The question is which biaxial strain in the (001) plane gives Ga2In4As3P3 (Cm) a mean nearest-neighbour distance of 2.5061 Å, within a tolerance of 0.0030 Å. Each step is a calculation with PET-OMat-S+D3(BJ), carried out in UPET 0.3.1. Runs are available at -3, -1.5, 0, +1.5 and +3 % and at no other settings.

The search begins at 0 %, where the result is 2.4924 Å.

So far the result is too low. Physics offers a guide here: stretching a crystal usually moves its atoms apart. Following that hint, the next run uses +1.5 % and yields 2.5058 Å. With that, the target of 2.5061 Å is met within the tolerance, and two runs turned out to be enough.